The task is to find, among 12 crystals of space group P6_3/mmc, one with a density of states near the Fermi level of 1.35 states/eV per atom, to within 0.04 states/eV per atom. Each candidate needs its own WC calculation in Quantum ESPRESSO 7.5. Before these calculations, another method, r2SCAN, relaxed the structures.

For each candidate you already know the mean atomic mass, as listed here.

```
candidate	mean atomic mass (u)
Sc2Al	39
Sn	119
Ru2Si	77
Ni3Sn	74
Sc2Ga	53
Pt3Sn	176
Pt2Si	139
Mo2AlN	58
Ba3LiN	87
Ni2Si	48
Au3Sn	177
Co2Si	49
```

Past results for crystals of space group P6_3/mmc guide the search. In these crystals a higher mean atomic mass mostly means a lower density of states near the Fermi level.

1. For Pt3Sn, the first candidate, you obtain 0.57 states/eV per atom.
2. To raise the value, you take Ba3LiN, with a lower mean atomic mass (87 u), and obtain 0.78 states/eV per atom.
3. Too low, so you choose Sc2Al, whose mean atomic mass is lower at 39 u. The calculation gives 1.33 states/eV per atom.

The value is close enough to 1.35 states/eV per atom, so this crystal is the answer.